**Crystals of space group R3m: crystal with a given minimum direct gap**

Question: which of the 11 crystals of space group R3m has a minimum direct gap of 0.396 eV, within 0.050 eV? The minimum direct gap is calculated with r2SCAN in VASP 6.6.1, one candidate at a time. The crystal structures were relaxed beforehand with PBE+D3(BJ).

Already available for all candidates is the mean atomic mass:

```
candidate     mean atomic mass (u)
Ga2SeS                        62.6
ZnCdAsI                       94.9
GaInSe2                       85.6
HfSeS                         96.5
ZrSeS                         67.4
ZnSnTeSe                      97.7
GaInS2                        62.2
Bi2Sb2Te3Se3                 128.1
LaYGeI2                      110.8
K4PbSeC                       64.9
AlBiO3                        56.8
```

Among crystals of space group R3m, a higher mean atomic mass has mostly gone with a smaller minimum direct gap in earlier results. The choice of candidate follows this trend. First, GaInS2. Result: 1.377 eV. Too high, so a crystal with a higher mean atomic mass is next: ZnCdAsI, with mean atomic mass 94.9 u. It gives 0.154 eV. A straight line through the last two results puts the target at a mean atomic mass of about 88.4 u. Nearest among those left: GaInSe2 (85.6 u), which gives 0.748 eV. Result: no crystal found. From the results so far and the rule that guided the search, the wanted crystal should have a mean atomic mass between 85.6 u and 94.9 u. No untried candidate lies in this interval. Closest result: ZnCdAsI, with 0.154 eV.